Volume per atom as a selection criterion within crystals of space group I-42m

This section describes a search among 14 crystals of space group I-42m for a volume per atom of 22.177 Å³, within a tolerance of 0.500 Å³. Each candidate was calculated in turn with r2SCAN as implemented in VASP.

For all candidates, the mean atomic mass is already known. The values are given in the following table.

| candidate | mean atomic mass (u) |
|---|---|
| InB3As4 | 55.87 |
| Co3SbS4 | 53.35 |
| BeHg3Te4 | 140.15 |
| In3BAs4 | 81.87 |
| Ga4As3P | 66.83 |
| Ga3BAs4 | 64.96 |
| Al3GaSb4 | 79.71 |
| Ga3InAs4 | 77.96 |
| Ga4P3N | 48.23 |
| Cu2ZnSnSe4 | 78.38 |
| In4BiP3 | 95.15 |
| B4Bi3P | 87.64 |
| GaIn3As4 | 89.23 |
| SbS4 | 50.00 |

The choice is guided by earlier results for crystals of space group I-42m: those with a higher mean atomic mass mostly also have a larger volume per atom.

1. The first candidate is In4BiP3, whose volume per atom comes out as 28.469 Å³.
2. The value lies above the target. A crystal with a lower mean atomic mass is therefore next: Ga3BAs4, whose mean atomic mass is 64.96 u. It gives 20.147 Å³.
3. A linear estimate from the last two results places the target near a mean atomic mass of 72.32 u. The closest remaining candidate is Ga4As3P, at 66.83 u, which gives 22.086 Å³.

That matches the target of 22.177 Å³, so this is the crystal sought, found after three runs.